**Reaching a chosen lattice parameter c in ZrHf (Cmmm) by adjusting pressure**

At which pressure does the lattice parameter c of ZrHf (Cmmm) reach 5.29 Å, within 0.01 Å? To answer this, calculations with PBE in GPAW are run at several settings. For this question we are restricted to runs at 0, 1.5, 3 and 4.5 GPa.

At 0 GPa, the initial run gives a value of 5.32 Å.
The result up to this point is too high. It is known that pressure usually shortens the lattice parameters, so the setting has to be shifted accordingly, and with 1.5 GPa the calculation gives 5.29 Å.
With this result inside the tolerance, the search stops, having taken two runs in total.